**Search over biaxial strain in the (0001) plane for a set density in SiC (P6_3mc)**

The question is at what biaxial strain in the (0001) plane the density of SiC (P6_3mc) reaches 3.12 g/cm³, to within 0.01 g/cm³. It is answered by calculations with PET-MAD-S 1.6 in UPET 0.3.1. For reference, the available settings are 0, +0.8, +1.6 and +2.4 %, and no others.

We begin at 0 %, which gives 3.21 g/cm³. Because stretching a crystal usually lowers its density, and the current value is too high, +1.6 % is the setting to try next. It gives 3.12 g/cm³. That is near enough to 3.12 g/cm³. Search finished after two runs.